Search over shear strain between [1-100] and [11-20] for a target mean nearest-neighbour distance in TaSiC2 (P6_3mc)

At which shear strain between [1-100] and [11-20] does TaSiC2 (P6_3mc) attain a mean nearest-neighbour distance of 1.960 Å, within 0.001 Å? The question was addressed by a series of MACE-MPA-0 calculations in MACE. Calculations are available only at 0, +1.8, +3.6 and +5.4 %.

The search was started at 0 %, where a value of 1.966 Å was obtained.

The first run was made at the extreme end of the available settings, and its result was too high. Only settings on one side therefore remain, and +3.6 % was taken next. It gave 1.960 Å. The target of 1.960 Å is thereby met within the tolerance, and the search was stopped.